Dependence of the minimum direct gap of TiSiO4 (C2) on biaxial strain in the (001) plane

We sought the biaxial strain in the (001) plane at which the minimum direct gap of TiSiO4 (C2) reaches 3.87 eV, within 0.01 eV, using PBEsol calculations in GPAW 26.7.0. Only the settings 0, +0.5, +1 and +1.5 % can be computed.

The initial run at +1.5 % resulted in 3.82 eV.

Starting at the limit of the range, the first run gave too low a value. The remaining settings all lie on one side of it. Of these, +1 % comes next. Its run gives 3.87 eV. This lies within the tolerance of the target value. No further runs are needed.